For BeAl (WC type), we look for the pressure that brings the mean nearest-neighbour distance to 2.448 Å, within 0.005 Å. Each setting is calculated with rev-vdW-DF2, using VASP. Only the following settings can be run: 0, 4, 8, 12 and 16 GPa.

At 0 GPa the result is 2.536 Å. The value so far is too high. Since pressure usually brings the atoms closer together, the next setting should lie on the side that corrects this, so the next run uses 4 GPa. It gives 2.502 Å. A straight line through the last two runs reaches the target at about 10.4 GPa. The nearest available setting is 12 GPa, which gives 2.449 Å. That is close enough to the target 2.448 Å, and the search ends after three runs.